Selecting from crystals that contain phosphorus by Debye temperature

We have 16 crystals that contain phosphorus and want one with a Debye temperature of 393.9 K, within 10.0 K. The Debye temperature is calculated for one candidate at a time, with PET-OMat-S using UPET 0.3.1. We start from the mean atomic mass, which is known for all candidates. It is listed here:

```
candidate     structure  mean atomic mass (u)
Ga3Sb2P            Imm2                    81
AlGaBiP            Ima2                    84
Al3InSbAsP2        Pmm2                    57
Li5HfP3            C2/c                    34
Al2AsP               Cm                    40
MgSnSbP      I2_12_12_1                    74
WPO5             P4/nmm                    42
In5Sb2As2P          R3m                   100
AlIn4SbAs5P          Cm                    84
Mo6As5P           P-62m                    82
AlGaInP3           Imm2                    51
InAuP2            P-4m2                    93
InBAsP             Pmm2                    58
AlGa2SbP2         I-4m2                    58
Ga2InSbP2          Imm2                    73
BeAl2SiP4         I-42m                    27
```

In earlier results for crystals that contain phosphorus, the mean atomic mass and the Debye temperature have mostly moved in opposite directions, so that a higher mean atomic mass usually means a lower Debye temperature. We follow this pattern when choosing the next candidate.

1. The search starts with Al3InSbAsP2, which gives 341.2 K.
2. As the value falls short of the target, a crystal with a lower mean atomic mass is chosen next. This is AlGaInP3, at 51 u, and the result is 386.7 K.

Since the result lies within the tolerance of the target, this is the crystal we were searching for.